At what pressure does BaFe2P2 (I4/mmm) have a lattice parameter c of 11.9088 Å, to within 0.0500 Å? I find out with calculations in UPET, using PET-OMat-S. The available settings are limited to 0, 2.5, 5 and 10 GPa. No other settings can be run.

Beginning with 2.5 GPa, I get 12.2478 Å. So far the result is too high. It is known that pressure usually shortens the lattice parameters. This points me to 10 GPa, and that run gives 11.7800 Å. The target lies between the results at 2.5 GPa and 10 GPa, so I run next at 5 GPa, between the two. It gives 12.0526 Å. No available setting meets the target. The neighbouring settings 5 GPa and 10 GPa give results on either side of 11.9088 Å, and neither is close enough. I report 10 GPa as the closest, with 11.7800 Å, and estimate by linear interpolation that the target would be reached at about 7.6 GPa.